# Tuning the minimum optical phonon frequency of ZrHfO4 (P-4m2) through the strain along [001] under uniaxial stress

For ZrHfO4 (P-4m2), the goal is a minimum optical phonon frequency of 102.0 cm⁻¹, with a tolerance of 0.5 cm⁻¹. The setting to vary is the strain along [001] under uniaxial stress, and each run is a PET-OMAD-S calculation in UPET 0.3.1. The available runs cover -1.5, -1, -0.5 and 0 % and nothing in between.

At -1.5 %, the first calculation yields 109.1 cm⁻¹. An extreme setting was tried first, and the result was too high. The settings on the far side of it do not exist, so the search turns to -1 %. This run gives 105.6 cm⁻¹. Treating the change between the last two runs as linear, we expect the target near -0.49 %. The run at -0.5 %, the nearest available, gives 102.1 cm⁻¹. With the target reached within the tolerance, no further runs are needed. In total the search took three runs.